The question here is at which pressure the mean nearest-neighbour distance of NbP (I4_1md) reaches 2.5054 Å, within 0.0020 Å. It is answered with PBEsol calculations in VASP. Calculations for this entry are available only at 0, 3, 6 and 12 GPa.

The opening run is made at 0 GPa and comes out at 2.5180 Å.

Given that pressure usually brings the atoms closer together, a result that is too high calls for a move toward 3 GPa. The run there gives 2.5049 Å.

The result lies within the allowed deviation from the target, so the search ends after two runs.